For TaSbO5 (I4mm), find the pressure at which the density comes to 5.197 g/cm³ within 0.040 g/cm³. Each run is a calculation with PBEsol in VASP. Runs can be done only at 0, 5, 10, 15 and 20 GPa.

Run one is made at 10 GPa and gives 5.290 g/cm³. Next step: 0 GPa, chosen because the value is too high and pressure raises the density. This run gives 4.890 g/cm³. The target lies between the results at 0 GPa and 10 GPa, so 5 GPa, between the two, comes next and gives 5.087 g/cm³. Between the neighbouring settings 5 GPa and 10 GPa the result passes the target of 5.197 g/cm³, yet both miss the tolerance. So the search ends without a match. 10 GPa comes closest with 5.290 g/cm³, and a straight line between the two points gives about 7.7 GPa for the target.